At what strain along [010] under uniaxial stress does Si5Ge6Sn (Pmm2) reach a transverse strain of 0.290 %, within 0.030 %? I addressed this with a series of LDA calculations in CP2K. Calculations can be carried out only at the following settings: -1.5, -0.75, +0.75 and +1.5 %.

The initial calculation at +1.5 % resulted in -0.307 %.

Given that a crystal that is stretched in one direction usually shrinks across it, and that the value so far was too low, the appropriate next setting was +0.75 %. At this setting I found -0.152 %.

From a linear estimate through the last two points, the target should lie at roughly -1.39 %. I chose -1.5 % as the nearest available setting, which gave 0.300 %.

This is close enough to 0.290 % to fall within the tolerance, so no further runs were needed.